# The bulk modulus across crystals of space group Fm-3m and a match to the target

The question was which of these 9 crystals of space group Fm-3m reaches a bulk modulus of 164.4 GPa, give or take 6.0 GPa. I worked through them one by one with MACE-MPA-0+D3(BJ) in MACE.

Here is the mean nearest-neighbour distance for each candidate, taken from earlier calculations:

```
candidate  mean nearest-neighbour distance (Å)
LiLaSn2O6                                2.185
BaSrTi2O6                                2.146
Sr2TiSnO6                                2.135
Ca2TiSnO6                                2.113
Cs2GeI6                                  3.074
Sr2ZrPbO6                                2.260
Cs2SnI6                                  3.178
Sr2TiPbO6                                2.155
Sr2HfPbO6                                2.236
```

The choice was guided by earlier results on crystals of space group Fm-3m: those with a larger mean nearest-neighbour distance mostly have a lower bulk modulus.

1. First up was Ca2TiSnO6, at 174.6 GPa.
2. The result exceeded the target, and a candidate with a larger mean nearest-neighbour distance was chosen, LiLaSn2O6 at 2.185 Å. This gave 161.5 GPa.

So this one fits, and I did not need to look further.